### The shortest interatomic distance of CdTe (zinc blende) as a function of biaxial strain in the plane normal to [111]

For CdTe (zinc blende), we need the biaxial strain in the plane normal to [111] at which its shortest interatomic distance comes to 2.789 Å within 0.001 Å. We find it with PBEsol runs in the unnamed code. Any run has to use one of -1.67, 0, +0.42, +1.25 and +2.08 %.

We start at 0 % and obtain 2.810 Å. So far the result is too high. Given that stretching a crystal usually moves its atoms apart, -1.67 % is the natural next step, and it gives 2.789 Å. That is close enough to the target of 2.789 Å, and the search stops here.